Runs with r2SCAN in the unnamed plane-wave code are used to find the share of Br replaced by I at which CsPbBr3 (cubic perovskite) has a density of 4.700 g/cm³, to within 0.004 g/cm³. Calculations are available only at the following settings: 0, 16.7, 66.7, 83.3 and 100 %.

At 0 %, the first run yields 4.600 g/cm³. The first run was made at a setting at one end of the range, and its value was too low, so only settings on one side remain. The next run therefore uses 16.7 %, which gives 4.624 g/cm³. Drawing a straight line through the last two results gives about 70 % for the target. The run is made at 66.7 %, the nearest available setting, and yields 4.681 g/cm³. On a straight line through the two latest runs, the target falls at about 83 %. At 83.3 %, the nearest setting, the value is 4.693 g/cm³. A straight line through the last two runs reaches the target at about 93 %. The nearest available setting is 100 %, which gives 4.702 g/cm³. The result agrees with the target of 4.700 g/cm³ within the tolerance, so the search stops here.